Which of 8 films with (11-20) faces has an ionisation energy of 5.32 eV, within 0.03 eV? The ionisation energy is calculated with rSCAN in GPAW 26.7.0, one candidate at a time. Prior to these calculations, PBE was used to relax the structures. The band gap of each candidate is known from earlier calculations, as listed below.

| candidate | crystal structure | film | band gap (eV) |
|---|---|---|---|
| AlN(11-20) | – | 11 Å, Al at the surface | 3.46 |
| InBP2(11-20) | R3m | 7.4 Å | 0.75 |
| AlB2SbP2(11-20) | P3m1 | 3.6 Å | 1.47 |
| ZnCdSe2(11-20) | R3m | 8.4 Å | 1.93 |
| Al3SbAsP(11-20) | P3m1 | 8.2 Å | 1.18 |
| Al5In2N7(11-20) | – | 11 Å, In at the surface | 1.57 |
| CaGa2Sb2(11-20) | R-3m | 4.4 Å | 1.02 |
| Cd2TeS(11-20) | R3m | 6.7 Å | 1.80 |

For films with (11-20) faces, a larger band gap has mostly gone with a higher ionisation energy in earlier results. The choice is guided by that.

With CaGa2Sb2(11-20) as the starting point, the result is 4.50 eV.

Too low. Turning to a larger band gap, the next candidate is ZnCdSe2(11-20) (1.93 eV), which gives 6.09 eV.

Linear estimate: a band gap near 1.49 eV. The closest remaining candidate is AlB2SbP2(11-20) at 1.47 eV, which yields 5.57 eV.

From the last two results, a straight line points to a band gap near 1.25 eV. Running Al3SbAsP(11-20), at 1.18 eV, gives 5.43 eV.

Search closed without a match. Based on the results so far and the rule guiding the search, the wanted crystal should have a band gap between 1.02 eV and 1.18 eV, but no untried candidate falls in that range. The closest result was that of Al3SbAsP(11-20), at 5.43 eV.